**Screening crystals that contain aluminium for a wanted value of effective electron mass**

The task is to pick from 10 crystals that contain aluminium one whose effective electron mass is 0.081 mₑ, to within 0.020 mₑ. I run PBEsol calculations in Quantum ESPRESSO for one candidate after another.

For each candidate I already know the minimum direct gap from earlier calculations:

| candidate | structure | minimum direct gap (eV) |
|---|---|---|
| LaAlP2 | P3m1 | 0.9 |
| AlGaSbAs | R3m | 0.4 |
| Al3GaIn2As3P3 | Cm | 1.2 |
| AlB5N6 | R3 | 5.5 |
| Cs3AlF6 | Fm-3m | 6.5 |
| ScAl6GaN8 | C2/m | 2.9 |
| La2AlGaO6 | I4/m | 3.6 |
| AlGa2In2N5 | Imm2 | 0.9 |
| ScAl3N4 | Cm | 3.7 |
| CaAl2C2 | P-3m1 | 1.8 |

In earlier results for crystals that contain aluminium, the effective electron mass is mostly larger when the minimum direct gap is larger. This tells me which candidate to try.

First I calculate Cs3AlF6: 0.425 mₑ. The value is too high, so the next candidate is ScAl6GaN8, with a smaller minimum direct gap of 2.9 eV. It yields 0.643 mₑ. With ScAl6GaN8 I went further from the target, contrary to the rule of thumb. The minimum direct gap alone does not decide the matter, and I go on. To bring the value down I need a smaller minimum direct gap, so I calculate AlGaSbAs (0.4 eV) and find 0.079 mₑ. The result is within the tolerance, so this is the crystal I wanted.